Search among sheets that contain lanthanum for a given energy above the bulk

Sought among 11 sheets that contain lanthanum: an energy above the bulk of 0.699 J/m², within 0.010 J/m². Candidates are calculated one at a time with PBE+D3(BJ) in VASP. The layer spacing of the candidates, from earlier calculations:

| candidate | form | layer spacing (Å) |
|---|---|---|
| La2TeI2 | 2 layers | 10.88 |
| LaIO | 2 layers | 9.08 |
| LaBiS2O | 2 layers | 13.91 |
| LaLuTe6 | 2 layers | 12.74 |
| LaScTe3 | 3 layers | 10.58 |
| LaTe3 | 2 layers | 13.02 |
| LaYC2I2 | 2 layers | 10.56 |
| LaYGeI2 | 2 layers | 10.60 |
| LaYTe6 | 2 layers | 12.84 |
| La2C2IBr | 2 layers | 10.37 |
| LaZrBr2 | 2 layers | 9.81 |

In earlier results for sheets that contain lanthanum, layer spacings and energies above the bulk mostly rise together: a larger layer spacing usually means a higher energy above the bulk. This guides the choice.

For LaYTe6, the first candidate, energy above the bulk is 0.400 J/m². Since the target is undershot, the next candidate is LaBiS2O, whose layer spacing is larger at 13.91 Å, and it returns 0.696 J/m². Match found after two runs: this crystal meets 0.699 J/m² within tolerance.